Using PBEsol in FLEUR MaX-R8.1, we look for a crystal with a band gap of 0.64 eV, within 0.10 eV, among 12 crystals of space group I4_1/amd. The candidates are calculated one by one. The crystal structures had been relaxed with r2SCAN before these calculations. The table below lists the mean atomic mass of each candidate, which is already known.

| candidate | mean atomic mass (u) |
|---|---|
| LiInO2 | 38 |
| LiGaO2 | 27 |
| LuInN2 | 79 |
| CaHfN2 | 62 |
| MgHfN2 | 58 |
| V2H | 34 |
| ZnCuO2 | 40 |
| LiAlO2 | 16 |
| SnO2 | 50 |
| WB | 97 |
| LaSi2 | 65 |
| ScInN2 | 47 |

Earlier results for crystals of space group I4_1/amd show that those with a higher mean atomic mass mostly have a smaller band gap. We use this to guide the choice. Starting with CaHfN2, we get a band gap of 0.00 eV. The result is below the target. We therefore pick a crystal with a lower mean atomic mass, MgHfN2 (58 u), and get 0.64 eV. We are within the tolerance now, so the search stops here with this crystal after two runs.